Calculations with PBEsol in VASP 6.6.1 are used to determine the biaxial strain in the (100) plane at which the volume per atom of BaSrTi2O6 (Pm) equals 12.52 Å³, within 0.02 Å³. Calculations can be carried out at the following settings only: -1.6, -0.8, 0, +0.8 and +1.6 %.

The first run, at −1.6 %, gives 12.20 Å³. It is known that stretching a crystal usually gives it more volume. With the current value too low, the setting is therefore moved to −0.8 %, and 12.27 Å³ is obtained. From a linear estimate based on the last two results, the target should be reached near +2.06 %. The run is therefore made at +1.6 %, the closest setting available, and 12.52 Å³ is obtained. The target of 12.52 Å³ is thus met within the tolerance, and the search is complete after three runs.